Which of 8 crystals with the rock-salt structure reaches a density of states near the Fermi level of 0.432 states/eV per atom, within 0.020 states/eV per atom? To answer this, I computed the density of states near the Fermi level of one candidate at a time with PBE+SOC in VASP 6.6.1.

Earlier calculations provide the volume per atom for each of the candidates. These values are collected in the table below.

```
candidate  volume per atom (Å³)
NbN                        11.0
YP                         22.8
HfC                        12.5
HfN                        11.7
YAs                        24.7
HfB                        14.1
YBi                        31.6
YSb                        29.8
```

The choice of candidates was guided by earlier results for crystals with the rock-salt structure, in which a larger volume per atom was mostly accompanied by a lower density of states near the Fermi level.

My first calculation was for HfC, giving 0.137 states/eV per atom. Since the result is below the target, the next candidate was NbN, with a smaller volume per atom of 11.0 Å³. This gave 0.525 states/eV per atom. Drawing a straight line through the two most recent points, I expect the target at a volume per atom of roughly 11.4 Å³. I therefore calculated HfN, whose volume per atom of 11.7 Å³ is the closest left, and obtained 0.309 states/eV per atom. After three runs, the search ends without a match. The results so far, together with the rule that guided the search, place the wanted crystal at a volume per atom between 11.0 Å³ and 11.7 Å³, yet none of the untried candidates falls in that interval. The closest value I obtained was 0.525 states/eV per atom, for NbN.